**Search over biaxial strain in the (001) plane for a wanted in-plane stress of NaLaZr2O6 (I-42m)**

It was to be found at which biaxial strain in the (001) plane the in-plane stress of NaLaZr2O6 (I-42m) comes to 2.5 GPa, within 0.6 GPa. For this, calculations were run with PET-MAD-S 1.6+D3(BJ) in UPET 0.3.1. Runs can only be carried out at the following settings: -2, -1, +1 and +2 %.

The search was started at +2 %, where 5.5 GPa was obtained.

So far the value is too high. The next setting, +1 %, was picked on the side indicated by the fact that more stretching needs more tensile stress, and it gave 2.9 GPa. This lies within the tolerance, and the search was stopped after two runs.